Search among 8 crystals of four elements for a band gap of 1.01 eV, tolerance 0.05 eV. Each candidate run separately with LDA in GPAW. Crystal structures: relaxed with r2SCAN first. The values here were calculated on those.

Known mean atomic mass for each candidate:

<table>
<tr><th>candidate</th><th>structure</th><th>mean atomic mass (u)</th></tr>
<tr><td>NiCu4AgSn2</td><td>Pm</td><td>82.27</td></tr>
<tr><td>Si2GeSn3N8</td><td>Pm</td><td>42.64</td></tr>
<tr><td>CdCu2SiSe4</td><td>Ama2</td><td>72.93</td></tr>
<tr><td>Zr2Ta2VN5</td><td>P-6m2</td><td>66.53</td></tr>
<tr><td>Zn3CdSeS3</td><td>R3m</td><td>60.46</td></tr>
<tr><td>SrZr2PbO6</td><td>P4/mmm</td><td>57.33</td></tr>
<tr><td>Sc3Al2InN6</td><td>C2</td><td>32.31</td></tr>
<tr><td>Zn2Cd9HgS12</td><td>Cm</td><td>71.99</td></tr>
</table>

Among crystals of four elements, earlier results link a higher mean atomic mass to a smaller band gap in most cases. The choice follows this.

First calculation, CdCu2SiSe4: 0.00 eV.

Under target, so lower mean atomic mass next. Candidate SrZr2PbO6, mean atomic mass 57.33 u. Result: 3.00 eV.

Linear estimate for mean atomic mass: 67.68 u. Zr2Ta2VN5 is closest among those left, with 66.53 u. Value 0.00 eV.

Linear estimate: mean atomic mass near 63.43 u. Nearest remaining candidate is Zn3CdSeS3, at 60.46 u. Got 1.24 eV.

Result: none. Wanted a crystal with a mean atomic mass between 60.46 u and 66.53 u. This follows from the results so far and the rule that guided the search. No remaining candidate has a value there. Zn3CdSeS3 was nearest, at 1.24 eV.